The strain along [001] under uniaxial stress at which LuSc2N3 (Immm) reaches the wanted mean nearest-neighbour distance

To find the strain along [001] under uniaxial stress that gives LuSc2N3 (Immm) a mean nearest-neighbour distance of 2.2757 Å (within 0.0004 Å), I ran MACE 0.3.16 with MACE-MPA-0 at several settings. The calculations can only be done at 0, +0.8, +1.6 and +2.4 %, so those are the values to pick from.

I started at +1.6 %. That gave 2.2786 Å. We are too high at this point. It is known that stretching a crystal usually moves its atoms apart. That points to +0.8 %, which gives 2.2758 Å. This lies within the tolerance of the target. The search took two runs.